Calculations with r2SCAN, performed in GPAW, are used to locate the strain along [001] under uniaxial stress at which Ag (bcc) has a Fermi velocity of 14.397 ×10⁵ m/s, within 0.004 ×10⁵ m/s. Within this study, a crystal can be computed at 0, +1.2, +2.4 and +3.6 % only.

A first calculation at 0 % yields 14.383 ×10⁵ m/s. The search began at the very edge of the available settings, and that first result fell short. The next step was therefore +1.2 %, and it produced 14.396 ×10⁵ m/s. This meets the target within the tolerance, and two runs were needed in all.